Target: a density of 5.766 g/cm³ for BaTiO3 (R3m), within 0.009 g/cm³. Variable: strain along [0001] under uniaxial stress. Method: PBE in VASP. Only the following settings are available: -2, -1, 0, +1 and +2 %.

A first calculation at −2 % yields 5.814 g/cm³.

Because stretching a crystal usually lowers its density and the current value is too high, the next setting to try is 0 %. This yields 5.720 g/cm³.

The last two runs define a straight line. It hits the target near −1.0 %. The run at −1 %, the nearest setting, gives 5.767 g/cm³.

This lies within the tolerance. The search ends.